**A survey of crystals of three elements in pursuit of a target longitudinal speed of sound**

Which of 10 crystals of three elements has a longitudinal speed of sound of 3.159 km/s, within 0.200 km/s? The longitudinal speed of sound is calculated with PBEsol in SIESTA, one candidate at a time. The following table gives the volume per atom for every candidate, taken from earlier calculations.

| candidate | structure | volume per atom (Å³) |
|---|---|---|
| HfCrMo2 | P2/m | 15.51 |
| CaCuSe2 | P4/mmm | 22.61 |
| TiNiSi | half-Heusler | 14.07 |
| SnSiO4 | Pc | 15.14 |
| MgAuSn | half-Heusler | 22.44 |
| Ca3SiO | Pm-3m | 20.28 |
| MgGeP2 | I-42d | 22.42 |
| Ca3Te2Se | P-6m2 | 29.46 |
| VCoSi | half-Heusler | 12.96 |
| CaLiBi | half-Heusler | 30.63 |

Among crystals of three elements, previous calculations indicate that a larger volume per atom usually goes with a lower longitudinal speed of sound. This trend informs which candidate to examine next.

Calculated first, MgAuSn has a longitudinal speed of sound of 3.725 km/s.

The result exceeds the target, and the search turns to a larger volume per atom. The choice is CaCuSe2, at 22.61 Å³, which yields 3.978 km/s.

With CaCuSe2, the value moved in the wrong direction, a reminder that the volume per atom is only a rough guide. The search proceeds. Since the value is too high, the next candidate should have a larger volume per atom. Ca3Te2Se, with 29.46 Å³, gives 4.308 km/s.

Contrary to expectation, Ca3Te2Se lies further from the target. The volume per atom alone does not decide the outcome, and the search goes on. With the value above the target, CaLiBi is chosen for its larger volume per atom of 30.63 Å³. Its result is 3.196 km/s.

This crystal is therefore the one sought, and the search ends here.